We searched for the pressure at which Pd (fcc) had a volume per atom of 14.265 Å³, allowing a deviation of 0.060 Å³. All runs used r2SCAN in the unnamed plane-wave code. We restricted ourselves to 0, 5, 10, 15 and 20 GPa, because no calculations could be carried out at any other setting.

We started at 0 GPa and got 14.926 Å³. We were too high at this stage. Since pressure lowers the volume per atom, we moved to 10 GPa, on the side that should correct this. That run gave 14.233 Å³. That was close enough, and the search ended here. Interpolating between the runs, we estimated that exactly 14.265 Å³ would be reached at about 9.54 GPa.